Among 13 crystals that contain sodium, one with a bulk modulus of 66.9 GPa within 6.0 GPa is sought. The calculations use MACE-MPA-0 in MACE 0.3.16, one candidate at a time. Listed here is formation energy for the candidates, as found in earlier calculations.

| candidate | formation energy (eV/atom) |
|---|---|
| Na4MgAu (I422) | -0.134 |
| Na4SiGeO6 (Cm) | -2.206 |
| NaZr2BiO6 (Fm-3m) | -2.499 |
| NaLiGeTeO6 (R3) | -1.723 |
| Na2MgSiO4 (C222_1) | -2.593 |
| Na4Mg4Sb3P (Cm) | -0.360 |
| Na2CdSiO4 (C222_1) | -2.160 |
| Na3LiI4 (P-43m) | -1.350 |
| Na3BrCl2 (P-6m2) | -1.795 |
| NaLaZr2O6 (P4/mmm) | -3.255 |
| Na6CuAuO4 (Cmmm) | -1.208 |
| Na6Te5O (P31m) | -0.831 |
| Na3TaS4 (P-43m) | -1.081 |

Guiding the choice is a rule from earlier results for crystals that contain sodium: as formation energy rises, bulk modulus mostly falls.

A first calculation on Na4Mg4Sb3P yields 26.1 GPa.

The value lies below the target. A candidate with a lower formation energy is needed. Na3TaS4, at -1.081 eV/atom, gives 6.8 GPa.

This moved away from the target. Clearly formation energy is not the only factor, as Na3TaS4 shows, and the search continues. Since the result is too low, Na2CdSiO4 is chosen next for its lower formation energy of -2.160 eV/atom, and it gives 63.9 GPa.

That matches 66.9 GPa closely enough, so the search stops after three runs.